Which of the crystals that contain cadmium has the desired effective electron mass

This section searches 12 crystals that contain cadmium for one with an effective electron mass of 0.04 mₑ, to within 0.01 mₑ. Candidates are calculated one at a time with PBEsol in VASP 6.6.1.

For each candidate, the band gap is already known from earlier calculations. These values are listed below.

```
candidate	structure	band gap (eV)
Mg2CdHgTe4	Cm	0.95
Na2Cd3S4	P-43m	1.35
Mg2Cd2TeSeS2	Pm	0.85
Al3GaCd2Se8	C2	1.75
Mg3CdTeSeS2	Pmm2	1.38
Zn2CdHgTe4	Cm	0.39
Cd4P6ICl	C2	1.08
Mg2ZnCd2O5	Cm	0.82
Ba2CdO3	C2/c	2.10
MgZn8CdSe10	P3m1	0.93
Cs3CdCl5	I4/mcm	3.55
Be3Cd3Se5S	P3m1	1.05
```

Earlier results for crystals that contain cadmium indicate that a larger band gap mostly goes together with a larger effective electron mass. The choice of candidates was based on this.

The first candidate is Mg2Cd2TeSeS2, and its effective electron mass comes out as 0.17 mₑ.

The value exceeds the target, and the search therefore moves to a smaller band gap. For Zn2CdHgTe4, with a band gap of 0.39 eV, the result is 0.04 mₑ.

This crystal therefore meets the target of 0.04 mₑ, and no further candidates need to be examined.